The question is which of 10 crystals of two elements has a longitudinal speed of sound of 4.9 km/s, to within 0.1 km/s. The longitudinal speed of sound is calculated for one candidate at a time with UPET at the PET-OMat-S level. The table below lists the mean nearest-neighbour distance of each candidate, taken from calculations carried out previously.

| candidate | structure | mean nearest-neighbour distance (Å) |
|---|---|---|
| MgAu3 | Cu3Au type | 2.9296 |
| LiCu2 | CdI2 type | 2.5744 |
| TaW4 | Fmmm | 2.7521 |
| Co7Pd | Fmmm | 2.4557 |
| VRu | CsCl type | 2.6031 |
| As3N5 | Imm2 | 1.8424 |
| PtAs2 | Pnnm | 2.4868 |
| PtBi | NiAs type | 2.8525 |
| GaN | zinc blende | 1.9693 |
| SiGe9 | Imm2 | 2.4677 |

In earlier results for crystals of two elements, the mean nearest-neighbour distances and longitudinal speeds of sound have mostly moved in opposite directions, a larger mean nearest-neighbour distance usually meaning a lower longitudinal speed of sound. The selection follows this pattern. We begin with MgAu3, which gives 3.1 km/s. As the result falls short of the target, the next candidate should have a smaller mean nearest-neighbour distance. Co7Pd, with 2.4557 Å, yields 5.6 km/s. The two most recent results, taken as lying on a straight line, indicate a mean nearest-neighbour distance of approximately 2.5884 Å. LiCu2, with 2.5744 Å, is closest to this and yields 4.5 km/s. Of the candidates not yet calculated, PtAs2, with a mean nearest-neighbour distance of 2.4868 Å, lies nearest to the linear estimate of 2.5312 Å. It gives 4.6 km/s. The value lies below the target, and SiGe9, whose mean nearest-neighbour distance of 2.4677 Å is smaller, is tried next. The result is 4.9 km/s. As the value lies within the tolerance of the target, this crystal is the one sought, found after five runs.